# Searching crystals that contain silicon for a target Debye temperature

This search goes through 8 crystals that contain silicon until one reaches a Debye temperature of 492.3 K within 6.0 K. Calculations use PET-MAD-S 1.6 in UPET 0.3.1, one candidate at a time.

For all candidates, the mean atomic mass is known in advance:

| candidate | mean atomic mass (u) |
|---|---|
| SiSnC (P3m1) | 52.9 |
| SiGe5 (P-3m1) | 65.2 |
| HfTiSiN (R3m) | 67.1 |
| Si6Ge5C (P31m) | 45.3 |
| Si5Ge6Pb (P3m1) | 65.3 |
| WSiAs (P4/nmm) | 95.6 |
| V2SiC (R-3m) | 35.5 |
| VWSi2 (Pmmm) | 72.7 |

In earlier results for crystals that contain silicon, the Debye temperature is mostly lower where the mean atomic mass is higher. The search relies on this within these crystals. Starting with WSiAs, we obtain a Debye temperature of 378.6 K. The value falls short. VWSi2, with a lower mean atomic mass of 72.7 u, is tried next and gives 438.1 K. A linear estimate from the last two results points to a mean atomic mass near 51.8 u. The closest remaining candidate is SiSnC, at 52.9 u, with a result of 457.2 K. That is too low, so a crystal with a lower mean atomic mass comes next: Si6Ge5C, with a mean atomic mass of 45.3 u. It gives 489.9 K. This is the crystal the search was looking for.